## Share of Cd replaced by Zn needed for a chosen lattice parameter a in Cd2TeSe (P-4m2)

We look for the share of Cd replaced by Zn at which Cd2TeSe (P-4m2) has a lattice parameter a of 4.169 Å. A deviation of up to 0.020 Å is accepted. Each run is a PET-MAD-S 1.6 calculation with UPET 0.3.1. The list of possible settings is fixed: 0, 25, 50, 75 and 100 %. Runs at other settings are not possible.

The first run, at 75 %, gives 4.249 Å.

This is too high. One run does not show which way to go, so we try 50 % next. It gives 4.301 Å.

We moved in the wrong direction. So we switch to the other side and try 100 %. The result is 4.165 Å.

This value is close enough to the target of 4.169 Å. The search took three runs.

For exactly 4.169 Å, interpolation gives a setting of about 98.8 %.